Matching a required minimum direct gap within a set of crystals that contain indium

Among 12 crystals that contain indium, one with a minimum direct gap of 0.507 eV (within 0.100 eV) is sought. Candidates are calculated one after the other with LAK in VASP 6.6.1. Prior to these calculations, the geometries were relaxed using another method, r2SCAN.

Values of mean atomic mass are known in advance for all candidates and are shown below.

| candidate | mean atomic mass (u) |
|---|---|
| InAlN2 (Pna2_1) | 42 |
| Ga2InBN4 (P3m1) | 40 |
| Y2Sc2AlInN6 (P2/m) | 41 |
| AlIn6Sb7 (R3) | 112 |
| GaInTeS (Fmmm) | 86 |
| GaIn3S4 (I-42m) | 68 |
| In2TeS (Fmmm) | 97 |
| ScInN2 (R-3m) | 47 |
| LaInO3 (Pnma) | 60 |
| In4GeSb2Te (I-42m) | 113 |
| InBr3 (P6_3/m) | 89 |
| MgIn2O4 (spinel) | 45 |

For crystals that contain indium, earlier results show that a higher mean atomic mass mostly goes with a smaller minimum direct gap. This was used to guide the choice.

The search begins with InBr3. Its minimum direct gap comes out as 2.867 eV.

Too high a value is obtained, so the search moves to a higher mean atomic mass. AlIn6Sb7, at 112 u, gives 0.552 eV.

The result lies within tolerance, so this is the crystal being searched for.